Target: a uniaxial stress of -0.54 GPa for CdSnP2 (R3m), within 0.10 GPa. Setting varied: strain along [0001] under uniaxial stress. Method: PET-OMAD-S in UPET 0.3.1. For this question, the choice is limited to -1.5, -0.75, +0.75 and +1.5 %, since those are the only settings at which runs are possible.

The first run, at +1.5 %, gives 1.34 GPa.

The current value is too high, and more stretching needs more tensile stress. This points to -0.75 % as the next setting. The run gives -0.54 GPa. This falls inside the tolerance, so no further runs are needed. In total the search took two runs.